**Screening films with (100) faces by electron affinity**

We look for a crystal with an electron affinity of 2.7 eV, within 0.1 eV. There are 13 films with (100) faces to choose from. Each candidate is calculated on its own, with HSE06 in the unnamed plane-wave code.

The table below shows the band gap for each candidate. These values come from earlier calculations.

| candidate | crystal structure | film | band gap (eV) |
|---|---|---|---|
| Sr2MgSb2(100) | Cmc2_1 | 4.7 Å | 1.001 |
| Ag3PSe4(100) | Pmn2_1 | 11.8 Å | 2.116 |
| CdHgS2(100) | Pna2_1 | 10.8 Å | 1.813 |
| Zn2GeSnAs4(100) | I-4 | 5.7 Å | 0.469 |
| TaZn2N3(100) | Cmc2_1 | 14.6 Å | 3.453 |
| Ag2SnSeS2(100) | Cmc2_1 | 18.3 Å | 1.551 |
| Zn3Hg2Se5(100) | Imm2 | 6.2 Å | 2.169 |
| Cu2GeSe2S(100) | Cmc2_1 | 17.3 Å | 1.364 |
| LaBiTeO2(100) | I4mm | 6.1 Å | 0.708 |
| In2CuAgTe2Se2(100) | C2 | 12.2 Å | 1.328 |
| InAg2BS4(100) | I-4 | 5.5 Å | 2.129 |
| Cd2SiSnP4(100) | I-4 | 14.4 Å | 1.556 |
| Ag2GeTeS2(100) | Imm2 | 4.1 Å | 2.385 |

Which candidate comes next? For films with (100) faces, earlier results help. A larger band gap there mostly means a smaller electron affinity.

Candidate 1 is In2CuAgTe2Se2(100). We get an electron affinity of 4.2 eV. Too high. We move to a larger band gap and choose TaZn2N3(100), whose band gap is 3.453 eV. The result is 2.7 eV. This value is close enough to 2.7 eV. We have found our crystal.